Here the task is to find, among 10 crystals of space group Cmce, a crystal with a volume per atom of 19.8 Å³, within 0.7 Å³. The volume per atom is calculated in VASP with PBE, candidate by candidate.

The following table gives the known mean atomic mass of every candidate.

```
candidate     mean atomic mass (u)
Ba3CrSb2As                  111.78
BaV4P4                       51.67
Ba3MnP3                      79.98
TiFeSn3                      91.97
Ba2CaMnP3                    66.09
Ba2Al4Co2Pd3                 74.52
SrCa2CrBi3                  120.96
Er2AlFe2Si4                  65.06
CoSn2Pb                     125.89
AlIn2Co2                     74.90
```

Among crystals of space group Cmce, a higher mean atomic mass has mostly gone together with a larger volume per atom in earlier results, and the choice of candidates follows this trend.

1. The first candidate is Ba3MnP3, whose volume per atom comes out as 30.3 Å³.
2. To bring the value down, a crystal with a lower mean atomic mass is needed. BaV4P4, with 51.67 u, gives 17.9 Å³.
3. Too low a result calls for a higher mean atomic mass. The choice falls on Er2AlFe2Si4, whose mean atomic mass is 65.06 u, and it gives 15.7 Å³.
4. Against the rule of thumb, Er2AlFe2Si4 moved the value away from the target. The mean atomic mass alone does not decide the result, and the search continues. Since the value is too low, Ba2Al4Co2Pd3 is chosen next for its higher mean atomic mass of 74.52 u. It yields 19.9 Å³.

It is thus the crystal that was looked for.